**Identifying a crystal with a specified maximum zone-centre phonon frequency without LO shift among crystals of space group Cmcm**

The aim was to find which of 13 crystals of space group Cmcm has a maximum zone-centre phonon frequency without LO shift of 339.2 cm⁻¹, within 30.0 cm⁻¹. Candidates were calculated one after another using PBEsol in the unnamed plane-wave code.

The following table reports, for each candidate, the volume per atom obtained in earlier calculations.

| candidate | volume per atom (Å³) |
|---|---|
| BaZnSO | 18.87 |
| Si | 21.57 |
| RbY2CuS4 | 22.54 |
| ZrPb2 | 24.64 |
| CrAg2O4 | 13.44 |
| Ba2SrO3 | 18.75 |
| ZrSn2 | 22.41 |
| ZrGe2 | 17.75 |
| AgBF4 | 13.50 |
| Ti3N2O3 | 11.28 |
| CsCuBrCl2 | 26.96 |
| Ti2Nb | 16.98 |
| CoRu | 11.68 |

Among crystals of space group Cmcm, a larger volume per atom mostly goes with a lower maximum zone-centre phonon frequency without LO shift, according to earlier results. We use this to guide the search.

The first calculation, for CrAg2O4, gave 858.8 cm⁻¹.

Since the value was above the target, we chose a crystal with a larger volume per atom. The choice was RbY2CuS4, at 22.54 Å³, which gave 335.2 cm⁻¹.

It is therefore the crystal that was looked for. The search required two runs.